### Band gap of BaS (rock salt) as a function of share of Ba replaced by Sr

Task: find the share of Ba replaced by Sr that brings the band gap of BaS (rock salt) to 2.21 eV (tolerance 0.01 eV). Method: LDA, program: Elk 10.4.9. The structures used here are those relaxed with PBEsol. Runs can be carried out at 0, 25, 75 and 100 % and at no other setting.

A first calculation at 25 % returns 2.02 eV. Since the value is below the target and one run gives no direction, the next run is at 75 %. The result is 2.06 eV. Since the last step fell short, 100 % is tried next. The result is 2.21 eV. The deviation from the target 2.21 eV is within the tolerance. The search ends here.

The table below collects every run described so far, in the sequence in which they were performed.

```
share replaced (%),band gap (eV)
25,2.02
75,2.06
100,2.21
```